This entry searches 9 films that contain nitrogen for a surface energy of 1.13 J/m², within 0.08 J/m². Each candidate is calculated in turn with RPBE in SIESTA 5.4.2. Earlier calculations give the mean nearest-neighbour distance of each candidate. They are listed below.

| candidate | crystal structure | film | mean nearest-neighbour distance (Å) |
|---|---|---|---|
| InN(001) | rock salt | 9.4 Å | 2.360 |
| AlN(110) | zinc blende | 4.7 Å | 1.843 |
| Ti7C2N5(001) | C2/m | 13.2 Å | 2.056 |
| ZrN(001) | rock salt | 11.5 Å | 2.265 |
| Ti2N(001) | rutile | 7.6 Å | 2.023 |
| Al2PN(11-20) | R3m | 6.9 Å | 1.996 |
| TiMoN2(11-20) | P-6m2 | 5.2 Å | 1.989 |
| VN(10-10) | NiAs type | 9.5 Å | 2.035 |
| CsLaNF(11-20) | R3m | 7.7 Å | 2.490 |

The choice is guided by earlier results for films that contain nitrogen. In these, a larger mean nearest-neighbour distance mostly comes with a lower surface energy.

1. The search starts with Al2PN(11-20). The result is 0.47 J/m².
2. Too low. AlN(110) is chosen next for its smaller mean nearest-neighbour distance of 1.843 Å. The result is 2.36 J/m².
3. Linear estimate from the last two results: mean nearest-neighbour distance of about 1.943 Å. Nearest remaining candidate: TiMoN2(11-20), at 1.989 Å. Result: 1.33 J/m².

This search ends with no crystal found. It used three runs. The wanted mean nearest-neighbour distance is expected between 1.989 Å and 1.996 Å, based on the results and the search rule. The candidates not yet computed all fall outside that range. The best result is 1.33 J/m², obtained for TiMoN2(11-20).